This entry seeks, among 12 crystals that contain zinc, one with a bulk modulus of 151.5 GPa, within 3.0 GPa. The bulk modulus is calculated for one candidate at a time with PET-MAD-S 1.6 in UPET. Each candidate's mean nearest-neighbour distance, taken from earlier calculations, is shown in the following table.

| candidate | structure | mean nearest-neighbour distance (Å) |
|---|---|---|
| K2ZnCl2F2 | I4/mmm | 2.25 |
| ZnSnSbAs | P-4 | 2.58 |
| ZnCdSeS | P3m1 | 2.44 |
| Rb3KZnP2 | R3m | 2.88 |
| ZnAg | CsCl type | 2.72 |
| ZnCd2N2 | I4/mmm | 2.06 |
| Mg3Zn6Cd3Se8S4 | Cm | 2.43 |
| Zn3O4 | Fd-3m | 1.97 |
| Zn3SnTe4 | Pm-3m | 2.95 |
| ZnCdHgTe3 | Imm2 | 2.75 |
| Mg2Zn3SeS4 | R3m | 2.37 |
| Zn4Te2SeS | Cm | 2.45 |

In earlier results for crystals that contain zinc, crystals whose mean nearest-neighbour distance is larger mostly had a lower bulk modulus. The search follows this rule within the family.

A first calculation, for Zn3SnTe4, yields 54.6 GPa.

The value is below the target. A candidate with a smaller mean nearest-neighbour distance, K2ZnCl2F2 at 2.25 Å, gives 27.6 GPa.

With K2ZnCl2F2, the result moves the wrong way, which shows that mean nearest-neighbour distance alone does not decide the outcome. Since the result falls short of the target, Zn3O4 follows, its mean nearest-neighbour distance being smaller at 1.97 Å. The result is 153.1 GPa.

Here the crystal that was looked for is found, and no further candidates are needed.